Selecting crystals of three elements by their density: a worked example

Among 13 crystals of three elements, we look for a density of 5.75 g/cm³ with a tolerance of 0.20 g/cm³. The density of each candidate is calculated with MACE-MPA-0+D3(BJ) in MACE, one at a time.

For every candidate, the mean atomic mass is already known. It is listed in the table below.

| candidate | mean atomic mass (u) |
|---|---|
| Sr4Sb2O (I4/mmm) | 87.14 |
| ZnCdCl4 (C2/m) | 53.27 |
| Mg2AsCl (P3m1) | 39.75 |
| ZrSnSe4 (P-3m1) | 87.64 |
| CuInS2 (I-42d) | 60.62 |
| TiSn2S6 (C2/m) | 53.07 |
| La2AsN (Imma) | 91.69 |
| Sn3Se4S2 (P3m1) | 81.79 |
| WTeS (Pm) | 114.50 |
| LaAlSe3 (R-3c) | 80.56 |
| Mg2ZnCl6 (C2/m) | 36.30 |
| LaTaO4 (C2/c) | 63.98 |
| Ga3Sb2As (I-4m2) | 87.94 |

The choice is guided by earlier results for crystals of three elements. In these, the crystals with a higher mean atomic mass mostly also have a higher density.

The first calculation is for Sn3Se4S2 and gives 5.52 g/cm³. The value is short of the target, so a crystal with a higher mean atomic mass comes next. For Sr4Sb2O, with 87.14 u, the result is 4.86 g/cm³. For Sr4Sb2O, the value went the wrong way, contrary to the rule of thumb. This shows that the mean atomic mass is not the only factor. We continue. To raise the result, we choose a higher mean atomic mass. The candidate La2AsN (91.69 u) gives 6.56 g/cm³. Too high. Following the rule of thumb, we pick ZrSnSe4, with a lower mean atomic mass of 87.64 u. The result is 5.79 g/cm³. This matches the target of 5.75 g/cm³ within the tolerance, so this crystal is the one we are looking for.